## Finding the right biaxial strain in the (0001) plane for a target density of SiC (P6_3mc)

At what biaxial strain in the (0001) plane is the density of SiC (P6_3mc) equal to 2.93 g/cm³, within 0.01 g/cm³? We settle this with PBE calculations in VASP 6.6.1. Keep in mind that the runs are limited to 0, +1.5, +3 and +4.5 %.

We start at 0 % and get 3.17 g/cm³. We are too high at the moment. Recall that stretching a crystal usually lowers its density. Following that, we try +1.5 % next, which gives 3.09 g/cm³.

The last two runs, joined by a straight line, point to roughly +4.5 %. We take +4.5 %, the nearest option, which gives 2.93 g/cm³. This lands close enough to 2.93 g/cm³, and we stop.